For VAl3 (I4/mmm), the question was at which strain along [110] under uniaxial stress its Fermi velocity would equal 2.089 ×10⁵ m/s, to within 0.008 ×10⁵ m/s. Runs with PBEsol in the unnamed plane-wave code were made to answer it. Only the settings 0, +1.5, +3 and +4.5 % were available for the runs.

At 0 %, the first run gave 2.139 ×10⁵ m/s. Since the first run was at the limit of the range and gave too high a value, every remaining candidate lay on one side of it. The following run used +1.5 % and returned 2.103 ×10⁵ m/s. Continuing in the same direction as the last step, a run at +3 % gave 2.065 ×10⁵ m/s. The target of 2.089 ×10⁵ m/s lay between the results for +1.5 % and +3 %, which were neighbouring settings, but neither result was within the tolerance. The closer of the two was +1.5 %, with 2.103 ×10⁵ m/s. A straight line between the two results reached the target at about +2.1 %.